Problem: at which strain along [001] under uniaxial stress does the band gap of Ba2SnO4 (I4/mmm) reach 4.40 eV, within 0.01 eV? We answer this with HSE06@PBE calculations in GPAW 26.7.0. All geometries come from an earlier relaxation with PBEsol. Calculations are available only at the following settings: -0.8, 0, +0.8 and +1.6 %.

Starting at +1.6 %, the calculation yields 4.34 eV.

Our first choice was an extreme setting, and it produced a value that is too low. Only one side of the range is left to search. Running +0.8 % gives 4.37 eV.

Drawing a straight line through the last two points gives an estimate of about 0.00 %. We run the nearest setting, 0 %, and get 4.40 eV.

That value lies close enough to the target of 4.40 eV, and the search stops after three runs.